### Matching a required ionisation energy within films that contain gadolinium

Which of 10 films that contain gadolinium has an ionisation energy of 5.273 eV, to within 0.100 eV? Each candidate is calculated in turn with PBE in VASP. Previously calculated values of the band gap are as follows for each candidate.

```
candidate      crystal structure    film  band gap (eV)
NaGdO2(001)             I4_1/amd  10.6 Å          2.440
GdInN2(11-20)               R-3m   3.5 Å          0.266
GdH3O3(0001)              P6_3/m   7.2 Å          3.428
GdYSb2(11-20)               R-3m   4.4 Å          0.536
GdAgS2(11-20)                R3m   4.4 Å          0.967
GdCl3(0001)               P6_3/m   4.1 Å          2.515
KGdSeO(11-20)                R3m   5.8 Å          1.575
Gd2O3(0001)                P-3m1  17.9 Å          2.955
GdVO4(110)              I4_1/amd   7.7 Å          2.630
GdO(110)             zinc blende   7.6 Å          0.243
```

Earlier results for films that contain gadolinium show that those with a larger band gap mostly have a higher ionisation energy, which guides the choice of candidate.

First, KGdSeO(11-20) is calculated: 4.057 eV. This is too low, so a crystal with a larger band gap is tried next: NaGdO2(001), whose band gap is 2.440 eV. It gives 3.885 eV. Contrary to the rule of thumb, NaGdO2(001) takes the value further from the target. Evidently the band gap is not the only factor. As the result is too low, the search moves to a larger band gap, choosing GdH3O3(0001) (3.428 eV). This gives 5.333 eV. This crystal is therefore the one that was looked for, and no further candidates need checking.